# Choosing the biaxial strain in the (001) plane that gives ZnS (zinc blende) a target volume per atom

The task in this exercise is to find the biaxial strain in the (001) plane that brings the volume per atom of ZnS (zinc blende) to 19.62 Å³, to within 0.03 Å³, using PBEsol as implemented in VASP 6.6.1. Calculations are available only at the following settings: -1.5, 0, +1.5 and +3 %.

At 0 %, the first result is 19.24 Å³. So far the result is too low. We know that stretching a crystal usually gives it more volume. Following that, the next run uses +1.5 % and yields 19.45 Å³. A straight line through the last two runs reaches the target at about +2.7 %. The nearest available setting is +3 %, which gives 19.64 Å³. We have reached the target of 19.62 Å³ within the tolerance, so we stop.